Finding the biaxial strain in the (111) plane that gives TaCo3 (Cu3Au type) the wanted density

At what biaxial strain in the (111) plane does TaCo3 (Cu3Au type) reach a density of 12.137 g/cm³, within 0.030 g/cm³? To find out, I run calculations with CHGNet 0.3.0 in the chgnet package. The setup allows runs at -1.5, 0, +1.5 and +3 %, with no settings in between or beyond these.

At +3 % the result is 11.931 g/cm³. So far the result is too low. It is known that stretching a crystal usually lowers its density. That points to 0 % as the next setting, and it gives 12.288 g/cm³.

From the last two runs, a linear estimate gives +1.3 %. The closest setting available is +1.5 %, and it gives 12.123 g/cm³. With this result inside the tolerance, the search is complete after three runs.